# Search over share of Co replaced by Ru for a target lattice parameter a in Co (fcc)

For Co (fcc), the share of Co replaced by Ru is adjusted until the lattice parameter a comes to 3.56 Å, within 0.01 Å. The lattice parameter a is calculated with PET-OMat-S in UPET 0.3.1. Runs are available only at 0, 3.7, 6.25 and 12.5 %.

The first run, at 3.7 %, gives 3.53 Å.

The value is below the target. The direction is not yet known. A second run at 0 % gives 3.52 Å.

A straight line through the last two runs reaches the target at about 14.8 %. The nearest available setting is 12.5 %. It gives 3.56 Å.

No further runs are needed. The tolerance is met.

The following table gives every run from the text above. The rows follow the order of the runs.

```
share replaced (%)  a (Å)
3.7                  3.53
0                    3.52
12.5                 3.56
```